Tuning the lattice parameter a of ZnSnO2 (P4mm) by pressure

At which pressure does the lattice parameter a of ZnSnO2 (P4mm) reach 3.8502 Å, within 0.0030 Å? We answered this with calculations using PBE+D3(BJ) in GPAW 26.7.0. The available runs are restricted to 0, 2, 4 and 6 GPa, and intermediate settings were not computed.

The search began at 0 GPa, where the value is 3.8723 Å.

It is known that pressure usually shortens the lattice parameters. As the value so far is too high, the search turned to 2 GPa, where the result was 3.8503 Å. The target, 3.8502 Å, is thus reached within the tolerance after two runs, and the search ends.